### Locating the pressure at which Nb (bcc) reaches a target lattice parameter a

Target: a lattice parameter a of 3.2149 Å for Nb (bcc), within 0.0040 Å. Variable: pressure. Method: ADP in LAMMPS 22 Jul 2025. The available settings are limited to 0, 5, 10 and 15 GPa.

First run, at 0 GPa: 3.2849 Å.

The result so far is too high, and pressure usually shortens the lattice parameters. This points to 5 GPa, which gives 3.2556 Å.

From a straight line through the two latest results, the target is expected near 11.9 GPa. At 10 GPa, the nearest setting available, the result is 3.2326 Å.

The last two runs, joined by a straight line, put the target near 13.8 GPa. The run at 15 GPa, the closest setting available, gives 3.2132 Å.

The target is 3.2149 Å, and this result is within tolerance. The search ends after four runs.

The following table lists each of the runs above in the order in which they were carried out.

```json
[
  {"pressure (GPa)": 0, "a (Å)": 3.2849},
  {"pressure (GPa)": 5, "a (Å)": 3.2556},
  {"pressure (GPa)": 10, "a (Å)": 3.2326},
  {"pressure (GPa)": 15, "a (Å)": 3.2132}
]
```